Search for a target volume per atom among crystals of space group Pmn2_1 that contain oxygen

The question is which of 9 crystals of space group Pmn2_1 that contain oxygen has a volume per atom within 0.200 Å³ of 6.736 Å³. LDA calculations in Quantum ESPRESSO 7.5 are done for one candidate at a time. Each candidate is listed below with its known mean atomic mass.

```
candidate  mean atomic mass (u)
Na3FeO4                    23.6
InHO2                      37.0
AlHO2                      15.0
GePbO4                     57.3
SiPbO4                     49.9
SiGeO4                     27.5
NbVO4                      34.6
GaHO2                      25.7
TaVO4                      49.3
```

For crystals of space group Pmn2_1 that contain oxygen, earlier results indicate that the volume per atom is mostly larger when the mean atomic mass is higher. This rule guided the next choice.

Starting with InHO2, the calculated volume per atom is 9.513 Å³. The value exceeds the target. Next is AlHO2, whose mean atomic mass is lower, at 15.0 u. The result is 6.782 Å³. With this result the search is complete: this crystal is the one required.